## Tuning the band gap of NaLi5P2 (P3m1) by thickness of a film with (11-20) faces

The question addressed here is at which thickness of a film with (11-20) faces the band gap of NaLi5P2 (P3m1) comes to 1.121 eV within 0.030 eV. Calculations with LDA in VASP provide the answer. All structures had been relaxed with PBEsol prior to the calculations reported here. Runs can be carried out at 4.3, 6.5, 8.6 and 10.8 Å, and at no other setting.

At 6.5 Å, the initial run gives 0.923 eV. The result lies below the target. Since one run alone does not indicate the direction, a second run follows at 8.6 Å, giving 0.992 eV.

The last step did not go far enough, so 10.8 Å follows, with a result of 1.138 eV. With the result inside the tolerance, the search is complete after three runs.